Calculations at the rev-vdW-DF2 level in Quantum ESPRESSO were used to locate the shear strain between [1-100] and [0001] at which GeSnTeS (R3m) attains a band gap of 0.333 eV, to within 0.006 eV. Runs can be carried out only at 0, +1.12, +2.25 and +3.38 %, with no intermediate settings.

The search starts at +2.25 % with a result of 0.291 eV. As the value falls short of the target and one run alone gives no indication of direction, we tried +3.38 % next and obtained 0.251 eV. According to a linear estimate from the last two runs, the target is reached at about +1.1 %. At +1.12 %, the closest available setting, we find 0.331 eV. The result lies close enough to 0.333 eV to fall within the tolerance, and no further runs are needed.